## Finding the share of Ti replaced by Hf that gives Ti3MoN2 (Imm2) a chosen density of states near the Fermi level

Using VASP with r2SCAN, we search for the share of Ti replaced by Hf at which the density of states near the Fermi level of Ti3MoN2 (Imm2) equals 0.666 states/eV per atom to within 0.009 states/eV per atom. Keep in mind that runs are possible at 0, 33.3, 50, 83.3 and 100 % and at no other settings.

At 100 %, the first calculation yields 0.479 states/eV per atom. Since the first run sat at an extreme setting and gave too low a value, only one direction is left to search. The next run used 83.3 %. It gave 0.533 states/eV per atom. If we draw a straight line through the last two results, it meets the target near 42 %. We therefore run at 50 %, the closest available setting, and obtain 0.542 states/eV per atom. That step helped, though not enough, so we continue to 0 %. The result there is 0.667 states/eV per atom. This value is close enough to the target, so the search is finished. By interpolation between the runs, the exact value 0.666 states/eV per atom corresponds to about 0.4 %.